At which biaxial strain in the (0001) plane does the birefringence of SrPtTeO6 (P312) come to -0.3596, within 0.0040? Calculations with r2SCAN, run in the unnamed code, are used to find out. Results can only be obtained for -4.5, -3, -1.5 and 0 %.

Starting at 0 %, the result is -0.3926.

With the first result too low at an end of the range, only one side of the settings was left to try. Setting -1.5 % came next and yielded -0.3603. The result is within the tolerance, and no further runs are needed.